To find the biaxial strain in its plane that gives WTeSe (single layer) an electron affinity of 3.495 eV (within 0.010 eV), I ran a series of PBEsol calculations in VASP. Only the following settings can be run: -2.4, -1.2, 0, +1.2 and +2.4 %.

A first run at +1.2 % comes out at 3.739 eV.

Since the result is too high and a single run cannot tell the direction, I checked -1.2 % as well. The result there is 3.524 eV.

The direction was right, but the step was too short. At -2.4 % the result is 3.496 eV.

This result is close enough to 3.495 eV, and the search ends after three runs.